**Dependence of the mean nearest-neighbour distance of Co3NiSi4 (R3) on biaxial strain in the (0001) plane**

Target: mean nearest-neighbour distance of Co3NiSi4 (R3) equal to 2.3273 Å (tolerance 0.0030 Å). Varied: biaxial strain in the (0001) plane. Method: PET-OMat-S, UPET. The data set contains runs at -3, -1.5, 0, +1.5 and +3 % and at no other settings.

Run 1: 0 %, result 2.3162 Å. The current value is too low. Since stretching a crystal usually moves its atoms apart, the next setting is +3 %, which gives 2.3356 Å.

From the last two points, a straight line predicts the target at about +1.7 %. Running at +1.5 %, the nearest available value, gives 2.3254 Å. This is within the tolerance, and the search ends.